Adjusting pressure to reach a target change in volume per atom in TiH2 (fluorite)

At which pressure does TiH2 (fluorite) have a change in volume per atom of -1.026 %, to within 0.100 %? Calculations with SCAN in GPAW are used to answer this. We can run the calculations at 1.5, 3, 4.5 and 6 GPa, and at no other settings.

At 3 GPa, the first result is -1.883 %. That is too low, and one run does not show which way to go, so a second run follows at 6 GPa. It gives -3.604 %.

From the last two runs, a straight line puts the target at about 1.5 GPa. Closest to that is 1.5 GPa, with a result of -0.965 %. The search is complete after three runs, since the value meets the tolerance.